**Choice of biaxial strain in the (0001) plane for a target density in AlInP2 (P3m1)**

This entry determines, by GFN1-xTB calculations in tblite, the biaxial strain in the (0001) plane at which AlInP2 (P3m1) attains a density of 3.552 g/cm³ within 0.010 g/cm³. I can only run calculations at the following settings: -4.5, -3, -1.5 and 0 %.

Beginning with -4.5 %, I get 3.786 g/cm³. The value so far is too high. Since stretching a crystal usually lowers its density, I move to -1.5 %, which gives 3.628 g/cm³.

A linear estimate from the last two runs puts the target near -0.1 %. I run at 0 %, the closest available setting, and get 3.552 g/cm³. This meets the target of 3.552 g/cm³ within the tolerance, so no further run is needed.